The question is at which strain along a shortest lattice vector under uniaxial stress the minimum direct gap of PtSnS4 (single layer) reaches 1.69 eV, within 0.01 eV. We answer it with PBEsol calculations in Quantum ESPRESSO. The set of possible runs is limited to 0, +1, +2 and +3 %.

At 0 %, the first calculation comes out at 1.74 eV. So the opening run was at the edge of the range, and it gave too high a value. There is no room to go further out, which means every remaining candidate is on one side. We take +2 % next and get 1.69 eV. That meets the target of 1.69 eV within the tolerance. The search took two runs in total.